# Searching among films that contain antimony for a chosen ionisation energy

The task is to find, among 12 films that contain antimony, one with an ionisation energy of 5.4 eV, give or take 0.1 eV. Candidates are calculated one by one with PBEsol in GPAW. For each candidate, the band gap has already been calculated. Those values are as follows.

| candidate | crystal structure | film | band gap (eV) |
|---|---|---|---|
| Al4Sb2AsP(010) | Cm | 4.1 Å | 1.6 |
| Ga3Sb2P(11-20) | P3m1 | 4.2 Å | 1.3 |
| Al3BiSbAs(11-20) | P3m1 | 4.3 Å | 1.4 |
| Al4Sb3As(010) | Cm | 10.7 Å | 0.5 |
| Si4SbN3O2(110) | – | 9 Å, Sb at the surface | 0.7 |
| ZnSiSbAs(11-20) | – | 8 Å, As at the surface | 0.3 |
| LiSbBr2F2(100) | Pmn2_1 | 5.9 Å | 2.1 |
| NaZnSb(100) | P4/nmm | 8.8 Å | 0.2 |
| In6SbAs5(010) | Cm | 19.6 Å | 0.3 |
| Bi3SbTe3Se3(010) | Cm | 4.2 Å | 1.3 |
| Al2GaSb3(11-20) | P3m1 | 8.7 Å | 0.6 |
| Al2Ga3Sb5(100) | Imm2 | 4.3 Å | 1.2 |

Among films that contain antimony, a larger band gap has usually gone hand in hand with a higher ionisation energy. That pattern steers the search.

The first candidate is LiSbBr2F2(100), with an ionisation energy of 5.7 eV. The last result is too high. Going to a smaller band gap means Al4Sb2AsP(010), with 1.6 eV, and its result is 5.4 eV. This crystal is the one the search set out to find.